### Search among crystals of the WC type for a prescribed maximum zone-centre phonon frequency without LO shift

Among 11 crystals of the WC type, one with a maximum zone-centre phonon frequency without LO shift of 200 cm⁻¹, within 9 cm⁻¹, is sought. The maximum zone-centre phonon frequency without LO shift is calculated for one candidate at a time at the PBE level with GPAW.

Values of the volume per atom from earlier calculations are given below for all candidates.

| candidate | volume per atom (Å³) |
|---|---|
| CoAg | 14.613 |
| HfV | 18.699 |
| AlCu | 13.832 |
| LiMg | 21.256 |
| WN | 10.318 |
| TiAl | 16.705 |
| LiPt | 14.059 |
| ZrTe | 24.073 |
| CoRh | 12.913 |
| TaAl | 17.292 |
| LiPd | 14.196 |

Among crystals of the WC type, a lower maximum zone-centre phonon frequency without LO shift has mostly been found together with a larger volume per atom in earlier work. The selection is guided accordingly.

For TaAl, chosen as the starting candidate, the maximum zone-centre phonon frequency without LO shift is found to be 328 cm⁻¹.

Since this result is too high, a crystal with a larger volume per atom is selected next: ZrTe, with 24.073 Å³, which gives 200 cm⁻¹.

The target of 200 cm⁻¹ is thus met by this crystal, and no further candidates were examined.